Target: a density of 5.615 g/cm³ for CdTe (zinc blende), within 0.050 g/cm³. The share of Te replaced by S is varied, and each run is calculated with CHGNet 0.3.0+D3(BJ) in the chgnet package. The available settings are limited to 0, 25, 50, 75 and 100 %.

We start at 50 % and obtain 5.357 g/cm³.

This is too low, and one run does not show which way to go. A second run at 25 % gives 5.587 g/cm³.

With the target of 5.615 g/cm³ met within tolerance, no further run is needed. The search took two runs.